For Sc3InN4 (C2/m), the question is which biaxial strain in the (001) plane gives a mean nearest-neighbour distance of 2.244 Å within 0.001 Å. Each run is a SevenNet-0 calculation in SevenNet 0.13.0. The entries for this crystal cover -1.5, -1, -0.5 and 0 % and no other settings.

A first calculation at −1.5 % yields 2.238 Å. The current result is too low, and stretching a crystal usually moves its atoms apart. The search therefore moves to −0.5 %. This gives 2.250 Å. The last two results, joined by a straight line, point to about −1.00 %. At −1 %, the nearest setting, the result is 2.244 Å. This satisfies the tolerance. No more settings are tried.